### Formation energy of crystals of four elements: locating a target value

Problem: which of 9 crystals of four elements has a formation energy of -1.182 eV/atom, within 0.050 eV/atom? The formation energy is calculated with PBE in GPAW, one candidate at a time.

The following table lists the mean atomic mass of the candidates, which is known beforehand.

```
candidate    structure  mean atomic mass (u)
MnCoNiSn         F-43m                    73
La2CoNiS6          R-3                    59
CuAu3Sn2Sb2         P2                   142
Ga3InSb2As2         Pm                    90
LaSc3Co4Te4      P-43m                    85
Ba4Sn3PbO12      Im-3m                    65
MgCdCu2O4           Pm                    41
Zn2Hg2Te3Se         Cm                   124
Y9ScIn2N12        C2/m                    52
```

Earlier results for crystals of four elements show that those with a higher mean atomic mass mostly have a higher formation energy. This guides the choice of the next candidate. The search begins with LaSc3Co4Te4, which gives -0.712 eV/atom. Too high, so a lower mean atomic mass is chosen: La2CoNiS6, at 59 u. Result: -1.150 eV/atom. The tolerance is met, and the search ends with this crystal.